Candidates from point defects in crystals that contain arsenic for a required change in volume per atom

Aim: among 9 point defects in crystals that contain arsenic, find one with a change in volume per atom of 2.42 % (tolerance 0.20 %). Each candidate is calculated in turn with PET-OMat-S, using UPET 0.3.1.

From previous calculations, the distance to the site's neighbours of each candidate is as follows.

```
candidate,crystal structure,defect,mean distance to neighbours (Å)
CdSiAs2,I-42d,"S-doped, cell of 32 atoms",2.5793
Al3Ga3Sb4As2,Cm,"Sn-doped, cell of 24 atoms",2.8133
AlIn2Sb2As,P3m1,"Mg-doped, +2% biaxial strain in the (0001) plane, cell of 24 atoms",2.7454
Al2InAsN2,I-4m2,"Zn-doped, cell of 30 atoms",2.1170
FeNiAs4,R-3m,"Al-doped, cell of 24 atoms",2.6623
AlIn4As2P3,R3m,16.7% C,2.5159
ScMnAsO,P4/nmm,"Cd-doped, cell of 32 atoms",2.4984
Al4Ga2As5P,P3m1,25% Be,2.3361
LiBeAs,P4/nmm,"Sn-doped, cell of 24 atoms",2.5273
```

Guide for the search: among point defects in crystals that contain arsenic, the distance to the site's neighbours and the change in volume per atom have mostly risen together in earlier results, a larger distance to the site's neighbours going with a larger change in volume per atom.

Run 1: Al4Ga2As5P with 25% Be, with a change in volume per atom of -4.34 %.

The value is too low, so the next pick has a larger distance to the site's neighbours. Sn-doped Al3Ga3Sb4As2, with 2.8133 Å, gives 2.41 %.

This crystal meets the target of 2.42 %. Search ended after two runs.